## Finding the pressure at which Mo (bcc) reaches a given mean nearest-neighbour distance

In this exercise, the pressure is varied until the mean nearest-neighbour distance of Mo (bcc) equals 2.67 Å within 0.01 Å. The values are calculated with MEAM using LAMMPS. Runs may be carried out at 0, 5, 10 and 20 GPa, and at no other settings.

The calculation at 0 GPa, our starting point, gives 2.72 Å. We know from physics that pressure usually brings the atoms closer together. With the present value too high, the appropriate next setting is 5 GPa, and the calculation there gives 2.71 Å. A linear estimate from the last two results places the target near 25.0 GPa. We therefore run at 20 GPa, the nearest setting available, and obtain 2.67 Å. This agrees with the target within the tolerance, and the search concludes.